Here, LDA calculations in Elk locate the biaxial strain in the (001) plane that gives TiNiSn (half-Heusler) a band gap of 0.368 eV to within 0.006 eV. The crystal structures come from an earlier relaxation with a different method, PBE. Only the settings 0, +0.75, +1.5 and +2.25 % are available for this search.

The first run, at 0 %, gives 0.448 eV. The first result, from a setting at the end of the range, lies above the target. The remaining settings all lie on one side, and the search picks +1.5 % from them. This run returns 0.372 eV. This result is close enough to 0.368 eV, and the search ends after two runs.